I search for the share of Si replaced by Ge that gives TiSi (Pnma) a lattice parameter a of 6.4748 Å (tolerance 0.0020 Å), calculating with PBEsol in GPAW 26.7.0. Runs are possible at 0, 6.25, 12.5 and 25 % only, so I have to work with those points.

Run 1, at 12.5 %, gives 6.4795 Å.

Too high, and the direction is unknown after one run. Second run at 25 %: 6.5072 Å.

Wrong direction. Next run at 6.25 %, on the other side: 6.4746 Å.

This is close enough to 6.4748 Å, and the search ends.

Below is each run from the steps above, kept in the order I carried them out.

```
share replaced (%)	a (Å)
12.5	6.4795
25	6.5072
6.25	6.4746
```